Selection of a crystal by density of states near the Fermi level among crystals that contain zirconium

To identify a crystal with a density of states near the Fermi level of 0.25 states/eV per atom (tolerance 0.02 states/eV per atom) among 11 crystals that contain zirconium, candidates were calculated sequentially with PBEsol in VASP.

Values of mean nearest-neighbour distance for each candidate, from earlier calculations, are listed below.

| candidate | mean nearest-neighbour distance (Å) |
|---|---|
| ZrTaAlC (P-3m1) | 2.38 |
| Zr2V3Fe (R-3m) | 2.62 |
| ZrNbSi2 (Pmmm) | 2.66 |
| Zr2Ti2C3N (R-3m) | 2.21 |
| ZrHf2N2 (R3m) | 2.25 |
| ZrTiVSi3 (Amm2) | 2.61 |
| ZrNi (Pnma) | 2.59 |
| ZrVCoSi2 (I-4m2) | 2.44 |
| Zr2ZnCuSi4 (P-4m2) | 2.57 |
| ZrTaCN (R-3m) | 2.23 |
| Zr3CN (R3m) | 2.26 |

The selection uses a trend from earlier results for crystals that contain zirconium: where the mean nearest-neighbour distance is larger, the density of states near the Fermi level is mostly higher. ZrHf2N2 is calculated first and gives 0.44 states/eV per atom. The result exceeds the target. The next candidate has a smaller mean nearest-neighbour distance: Zr2Ti2C3N (2.21 Å), which gives 0.25 states/eV per atom. With this result the target of 0.25 states/eV per atom is met. This is the crystal sought.